Here the task is to find, among 11 crystals that contain iodine, a crystal whose elastic constant C12 is 14.52 GPa, with a tolerance of 2.00 GPa. Each candidate is calculated separately with PET-OMat-S+D3(BJ), running UPET 0.3.1.

The table below lists the formation energy of every candidate, taken from earlier calculations.

| candidate | formation energy (eV/atom) |
|---|---|
| Mg2PI (R-3m) | -0.90 |
| CsRbSn2I6 (P4/mmm) | -1.19 |
| Be2SbI (P3m1) | 0.10 |
| MgSn2I6 (P-31m) | -0.94 |
| Be2PI (P3m1) | -0.25 |
| LuCuPI (P3m1) | -0.65 |
| CdPbI4 (P3m1) | -0.90 |
| LuCuBiI (P3m1) | -0.18 |
| Ca2BiI (P3m1) | -1.21 |
| LuCuSbI (P3m1) | -0.33 |
| LuCuAsI (P3m1) | -0.55 |

Among crystals that contain iodine, a higher formation energy has mostly gone with a higher elastic constant C12 in earlier results, so I let that steer the search. For LuCuAsI, the first candidate, I find 52.36 GPa. That is too high, so I turn to a crystal with a lower formation energy: Ca2BiI, at -1.21 eV/atom. It gives 15.87 GPa. This is close enough to the target of 14.52 GPa, so I stop here with this crystal after two runs.